## Adjusting the biaxial strain in the (001) plane to set the density of GeSn (C2/m)

For GeSn (C2/m), the question is which biaxial strain in the (001) plane brings the density to 6.97 g/cm³, within 0.01 g/cm³. Runs with PBEsol in the unnamed code settle it. Only a discrete set of settings can be examined here, namely 0, +0.75, +1.5 and +2.25 %.

At 0 %, the starting point, the result is 7.04 g/cm³.

It helps here to recall that stretching a crystal usually lowers its density. The value obtained so far is too high, so the next run uses +0.75 %, on the side this indicates, and yields 6.97 g/cm³. With this result inside the tolerance, the search is complete. It took two runs.